**Finding the pressure that gives AlSb (zinc blende) a chosen minimum direct gap**

Target: a minimum direct gap of 1.64 eV for AlSb (zinc blende), within 0.01 eV, reached by adjusting the pressure. Method: PBEsol, in GPAW. We can perform runs at 0, 0.5, 1 and 2 GPa, but at no other settings.

At 0 GPa, the starting point, the calculation gives 1.50 eV. The starting setting was the most extreme one available, and the value it produced was too low. It follows that the answer must lie among the settings on one side only. The next step therefore takes 1 GPa, with the result 1.64 eV. The deviation from the target is now within the tolerance. The search therefore ends after two runs.